The aim is to find the pressure that brings the maximum zone-centre phonon frequency without LO shift of SnAs (rock salt) to 109.1 cm⁻¹, with a tolerance of 2.0 cm⁻¹. Runs were done with PBEsol in the unnamed code. Runs can only be performed at the following settings: 0, 1.5, 3 and 4.5 GPa.

The initial run was done at 3 GPa and yields 113.7 cm⁻¹. Because the value lies above the target and the direction is unknown after one run, a run at 4.5 GPa followed. It gives 120.9 cm⁻¹. A linear estimate from the last two runs puts the target at about 2.0 GPa. The closest setting available, 1.5 GPa, was used and gives 105.6 cm⁻¹. Neither 1.5 GPa nor 3 GPa gives a result within tolerance, although the target of 109.1 cm⁻¹ lies between them and no setting exists in between. The nearer of the two is 1.5 GPa, at 105.6 cm⁻¹. Interpolating linearly, the target would be reached at about 2.1 GPa.

The runs are summarized in the following table, in chronological order.

```
pressure (GPa)  max. phonon at Γ, no LO shift (cm⁻¹)
3                                              113.7
4.5                                            120.9
1.5                                            105.6
```